Which of 11 crystals that contain aluminium has an effective hole mass of 0.448 mₑ, within 0.020 mₑ? The effective hole mass is calculated with r2SCAN in the unnamed code, one candidate at a time.

Previous calculations provide the band gap for all candidates:

| candidate | band gap (eV) |
|---|---|
| YAl4N5 (I4/mmm) | 1.156 |
| Al2SbP (P3m1) | 0.751 |
| YScAl2N4 (P4/mmm) | 0.840 |
| Al3As2P (Cmc2_1) | 2.177 |
| Na2AlGaS4 (I-4) | 3.797 |
| AlGa2In3As3P3 (P31c) | 0.629 |
| K2AlInTe4 (I-42m) | 1.697 |
| La2ScAl3O9 (P-3m1) | 2.460 |
| AlGa3Hg2Se4 (Cm) | 1.779 |
| AlGa2InSbAs3 (Pm) | 0.664 |
| Al6BiSb5 (P-4m2) | 1.360 |

Among crystals that contain aluminium, a larger band gap mostly goes with a larger effective hole mass, according to earlier results. The search uses this as a guide.

1. For a start, YAl4N5 is taken. Its effective hole mass is 0.325 mₑ.
2. Too low. The search moves to a larger band gap and takes AlGa3Hg2Se4 (1.779 eV). Its result is 0.445 mₑ.

This crystal meets the target, which ends the search after two runs.